# Finding the thickness of a film with (11-20) faces that gives Be3CdTe2S2 (R3m) a target ionisation energy

At what thickness of a film with (11-20) faces does the ionisation energy of Be3CdTe2S2 (R3m) come to 5.53 eV, within 0.02 eV? To find out, we ran PBE calculations in SIESTA 5.4.2 at several settings. Only the settings 3.9, 5.9, 7.8 and 9.8 Å are available for runs, so the search is limited to these.

The search begins at 3.9 Å, where the value is 5.95 eV. The first run used the setting at the very end of the range, and its result came out too high. That leaves only the settings on one side of it, so the next run used 5.9 Å, which gave 5.52 eV. That is close enough to the target of 5.53 eV, and no further runs are needed.